## A crystal with a set effective hole mass, chosen from crystals of two elements

The task is to find, among 13 crystals of two elements, a crystal whose effective hole mass lies within 0.030 mₑ of 0.162 mₑ. Candidates are calculated one after the other with GFN1-xTB in tblite. The following table lists the minimum direct gap of each candidate, taken from earlier calculations.

| candidate | minimum direct gap (eV) |
|---|---|
| GeC (R-3m) | 1.33 |
| WS2 (P6_3/mmc) | 2.15 |
| BP (zinc blende) | 3.18 |
| Si3N4 (Fd-3m) | 4.55 |
| Si3Ge2 (C2/m) | 0.48 |
| BN (zinc blende) | 9.88 |
| Si7Ge3 (R3m) | 0.89 |
| WS2 (R3m) | 2.16 |
| Ge3C5 (P-43m) | 2.46 |
| Si9Ge5 (R3m) | 0.70 |
| SiGe (P2_1/m) | 0.41 |
| GeC7 (P-43m) | 4.48 |
| CuI (zinc blende) | 2.68 |

Since earlier results for crystals of two elements show a larger minimum direct gap mostly going with a larger effective hole mass, the minimum direct gap is used to guide the choice.

The search starts with WS2 (R3m), which gives an effective hole mass of 0.600 mₑ.

This is too high, so a crystal with a smaller minimum direct gap is next: SiGe, whose minimum direct gap is 0.41 eV. It gives 0.172 mₑ.

The crystal therefore meets the condition, and no further candidates need to be checked.